**Strain along [11-20] under uniaxial stress as a control on the minimum direct gap of GaIn3Se4 (P3m1)**

Using HSE06@PBE in GPAW 26.7.0, we searched for the strain along [11-20] under uniaxial stress giving a minimum direct gap of 0.92 eV for GaIn3Se4 (P3m1), to within 0.01 eV. The structures had been relaxed beforehand with PBE+D3(BJ). Runs were possible only at -1, 0, +1 and +2 %.

A first run at 0 % gave 0.95 eV.
The value was above the target, and the direction was not yet known, so we tried -1 % next. This gave 1.02 eV.
The previous step led away from the target, so +1 % came next. It gave 0.88 eV.
No available setting reached the target of 0.92 eV within the tolerance. It lay between the results for the neighbouring settings 0 % and +1 %, of which 0 % was closer at 0.95 eV. Drawing a straight line between the two gave about +0.4 %.